### LiInO2 (I4_1/amd): finding the biaxial strain in the (001) plane that gives a chosen volume per atom

The task is to find the biaxial strain in the (001) plane that gives LiInO2 (I4_1/amd) a volume per atom of 10.964 Å³, to within 0.008 Å³. The volume per atom is calculated with PBEsol in VASP 6.6.1. Calculations can be run only at the settings -1, 0, +1 and +2 %.

A first calculation at 0 % gives 10.908 Å³. At this stage the value is too low. Because stretching a crystal usually gives it more volume, the search moves to +2 %. The result is 11.033 Å³. The last two runs define a straight line. It meets the target at roughly +0.9 %, so the next run is at +1 %. The value is 10.962 Å³. The result falls within the tolerance around the target. The search is complete after three runs.